At which pressure does B2PN (Cmm2) attain a mean nearest-neighbour distance of 1.5529 Å, within 0.0006 Å? PBE+D3(BJ) calculations in Quantum ESPRESSO address this. Within this study, simulations are restricted to 0, 1.5, 3, 4.5 and 6 GPa.

Initially, at 0 GPa, the value is 1.5586 Å. The value so far is too high. Since pressure usually brings the atoms closer together, the next run uses 3 GPa and gives 1.5527 Å. This value is within the tolerance, and the search stops here after two runs. An interpolation between the runs places the exact value of 1.5529 Å near 2.90 GPa.